Among 8 crystals that contain lithium, we look for one whose band gap equals 2.6 eV, within 0.1 eV, calculating one candidate after another with G0W0@PBE in VASP 6.6.1. Before these calculations, we relax all crystal structures with r2SCAN. The table below lists the known mean atomic mass for every candidate.

| candidate | structure | mean atomic mass (u) |
|---|---|---|
| CaLiP | P-62m | 26.00 |
| Li2ScSbS4 | C2/m | 38.60 |
| Li2ScBiS4 | C2/m | 49.51 |
| LiAsSe2 | Cc | 59.95 |
| LiCoO2 | R-3m | 24.47 |
| Li5PS4Cl2 | Amm2 | 22.07 |
| Li2ScAsS4 | C2/m | 32.75 |
| Li9Bi2Sb | Immm | 50.18 |

The choice follows a trend in earlier results for crystals that contain lithium: where the mean atomic mass is higher, the band gap is mostly smaller.

1. The search begins with Li2ScAsS4. Its band gap comes out at 2.3 eV.
2. Since the value is too low, the next choice is CaLiP, with a lower mean atomic mass of 26.00 u. The calculation returns 2.5 eV.

This meets the target of 2.6 eV, and the search stops after two runs.